Here's a search for the biaxial strain in the (0001) plane at which Sc2GaInSe6 (R3) has a band gap of 1.62 eV (tolerance 0.01 eV). All runs are HSE06, done in VASP 6.6.1. The atomic positions and cells were relaxed with r2SCAN first, and the calculations here were run on those structures. Runs are limited to 0, +1, +2 and +3 %, and no other settings are available.

At 0 %, the first calculation comes out at 1.67 eV. Since the first run used an extreme setting and its value was too high, the search can only move one way from there. The next run, with +2 %, gave 1.51 eV.

A straight-line fit to the last two runs points to about +0.6 %. The nearest setting is +1 %, with a result of 1.62 eV. That sits within the tolerance of the target, so no further runs are needed. Total: three runs.